For ZrO2 (P4_2/nmc), I need the strain along [110] under uniaxial stress that brings the density to 6.251 g/cm³, within 0.006 g/cm³. The runs use LDA in SIESTA 5.4.2. My choice is limited to 0, +1, +2 and +3 %.

First run, at 0 %: 6.287 g/cm³. So far the result is too high. I know that stretching a crystal usually lowers its density. That points to +1 %, and there I got 6.248 g/cm³. That is within the tolerance, so I stop here.